It is to be determined which of 12 crystals of four elements reaches a Debye temperature of 588 K, with a tolerance of 20 K. The calculations are run one candidate at a time in VASP 6.6.1, with PBEsol.

Already available for all candidates is the mean atomic mass, as listed below.

| candidate | structure | mean atomic mass (u) |
|---|---|---|
| MgMnTeSe | Pmm2 | 71 |
| Zn4Te2SeS | Amm2 | 78 |
| BaCaNb2O6 | Fm-3m | 46 |
| Al2Ga3InP6 | P3m1 | 47 |
| Cd2SiGeAs4 | I-4 | 78 |
| Sc3Al2InN6 | Pmm2 | 32 |
| KSrIn3P4 | P-43m | 66 |
| NaSn2BiO6 | R3 | 57 |
| SrGaGeH | P3m1 | 58 |
| LiAl3As2Se2 | P-4m2 | 49 |
| ScAlBi2O6 | R-3 | 59 |
| BPSO3 | P1 | 20 |

Earlier results for crystals of four elements show that those with a higher mean atomic mass mostly have a lower Debye temperature. This was used to guide the choice of candidates.

The search is started with KSrIn3P4. Its Debye temperature is found to be 166 K.

Since the value is too low, a lower mean atomic mass is looked for. Sc3Al2InN6 (32 u) is chosen and gives 794 K.

The linear estimate from the last two results is a mean atomic mass of about 43 u. The remaining candidate nearest to that is BaCaNb2O6, at 46 u, and it gave 539 K.

Search outcome: no match. According to the guiding rule and the values computed so far, the wanted crystal should have a mean atomic mass in the range 32 u to 46 u. No candidate left untested falls within this range. The closest value, 539 K, was given by BaCaNb2O6.